# Searching films that contain aluminium for a given ionisation energy

Among 9 films that contain aluminium, the search looks for one with an ionisation energy of 5.48 eV (within 0.01 eV). Each candidate is calculated separately with PBE in VASP. Previous calculations provide the band gap of each candidate. They are summarised in the table below.

| candidate | crystal structure | film | band gap (eV) |
|---|---|---|---|
| Al3Ga2As2P3(11-20) | R3m | 4.0 Å | 1.967 |
| LuAlO3(11-20) | R3c | 7.9 Å | 3.601 |
| Al4SbAs3(11-20) | R3m | 4.1 Å | 1.792 |
| Al2GaAs3(100) | Imm2 | 8.1 Å | 1.145 |
| AlGa2AsPN(010) | – | 7 Å, As at the surface | 1.730 |
| Al2AsP(11-20) | P3m1 | 7.9 Å | 1.825 |
| Al4SbAsP2(010) | Cm | 4.1 Å | 1.964 |
| AlGa2P3(100) | Cmc2_1 | 5.8 Å | 1.211 |
| Al2InP2N(11-20) | P3m1 | 3.7 Å | 2.101 |

Within films that contain aluminium, previous results show a link between the two properties: a larger band gap mostly means a higher ionisation energy. The next candidate is chosen with this in mind.

The first candidate is LuAlO3(11-20), and its ionisation energy comes out as 6.20 eV. That is above the target. The next candidate therefore has a smaller band gap: AlGa2AsPN(010), at 1.730 eV, which gives 5.42 eV. By a linear estimate from the last two results, the target corresponds to a band gap near 1.874 eV. The closest remaining candidate is Al2AsP(11-20) (1.825 eV), which yields 5.66 eV. To bring the result down, the search picks a crystal with a smaller band gap: Al4SbAs3(11-20) (1.792 eV). It gives 5.49 eV. With this result the search is complete. It took four runs in total.